There are 15 crystals of space group C2/m to choose from. We want one with a band gap of 0.7 eV, give or take 0.1 eV. We calculate one candidate at a time with LDA (VWN) in FLEUR. The crystal structures were relaxed with PBE+D3(BJ) before these calculations.

The table below gives the known mean atomic mass of every candidate.

```
candidate	mean atomic mass (u)
Bi2Te3	160
Sb2S3	68
LiBiCl4	60
BiSbTe3	143
PtSnS4	74
PtSnSe4	105
InAuBr4	105
MgZnCl4	39
PtSnTe4	137
TaPtSe4	115
LiBiBr4	89
Hg3Bi2S2Cl8	91
ReMoS4	68
Se	79
ScAuBr4	94
```

The choice was guided by earlier results for crystals of space group C2/m. In that group, those with a higher mean atomic mass mostly have a smaller band gap.

1. Our first candidate is LiBiCl4, with a calculated band gap of 2.7 eV.
2. Since the result is too high, we look for a higher mean atomic mass. PtSnSe4 has 105 u. Its result is 0.0 eV.
3. From the last two results, a straight line suggests a mean atomic mass near 93 u. We take ScAuBr4, whose mean atomic mass is 94 u. The result is 0.7 eV.

It meets the target within the tolerance. The search needed three runs to find this crystal.